Using VASP 6.6.1 with r2SCAN, we calculate the Debye temperature of 16 crystals that contain arsenic one at a time, until one reaches 533 K within 10 K. From earlier calculations, the mean nearest-neighbour distance of each candidate is already known. The values are listed below.

```
candidate	structure	mean nearest-neighbour distance (Å)
SrAs2O6	P-31m	1.9162
Be2SiSnSb2As2	P1	2.3753
Ga3SbAsP	Cm	2.4288
Al3CuAs2Te2	P-4m2	2.5064
In2SbAs	Pmn2_1	2.6916
Al4SbAs3	Pmm2	2.4866
Al3GaSbAs3	R3m	2.4945
GaCdAsSe	R3m	2.5023
GaIn2As3	P3m1	2.5469
Cs2AgAsBr6	Fm-3m	2.9233
SrCd2As2	P-3m1	2.8239
AlGaIn2Sb2As2	Pmm2	2.5868
Sr6BiAsN2	Fm-3m	2.7965
Be2SiGeAs3P	P1	2.2391
Be2SiSnSb3As	P1	2.4049
Al2GaCd3As3Se3	Cm	2.4883
```

Among crystals that contain arsenic, a larger mean nearest-neighbour distance has mostly gone together with a lower Debye temperature in earlier results. This helps us decide which candidate to try next.

We start the search with Al4SbAs3 and obtain 373 K. That lies below the target, so we look for a smaller mean nearest-neighbour distance. The choice is Be2SiGeAs3P, whose mean nearest-neighbour distance is 2.2391 Å, and the result is 485 K. We are below the target, and a crystal with a smaller mean nearest-neighbour distance comes next: SrAs2O6, at 1.9162 Å. Its result is 527 K. That matches the target of 533 K, so this is the crystal we wanted, and the search is complete after three runs.